Selection of a crystal from crystals of space group Pmmm by its maximum atomic spin moment

Sought: a crystal among 8 crystals of space group Pmmm whose maximum atomic spin moment is 2.867 μB, within 0.070 μB. The maximum atomic spin moment is obtained with WC in GPAW, for one candidate at a time. Relaxation of the crystal structures had been carried out with PBEsol in advance. For each candidate, the density of states near the Fermi level had already been calculated. These values are collected in the table below.

```
candidate,DOS within 0.2 eV of the Fermi level (states/eV per atom)
Fe2CoPt,1.1
Fe2CoPd,1.0
AlCo2Ni,1.2
MnAlNiIr,0.4
Mn2AlAu,0.8
Mn3In2Re3C2,0.8
AlCoNiIr,1.2
Fe2PdPt,0.6
```

A trend known from earlier results for crystals of space group Pmmm was used: a higher density of states near the Fermi level mostly goes with a smaller maximum atomic spin moment.

First, AlCo2Ni is calculated, giving a maximum atomic spin moment of 1.036 μB. The last value lies below the target. Moving to a lower density of states near the Fermi level, Fe2PdPt (0.6 states/eV per atom) is calculated, and 2.825 μB is obtained. The target 2.867 μB is thereby met, so this crystal was taken as the one looked for.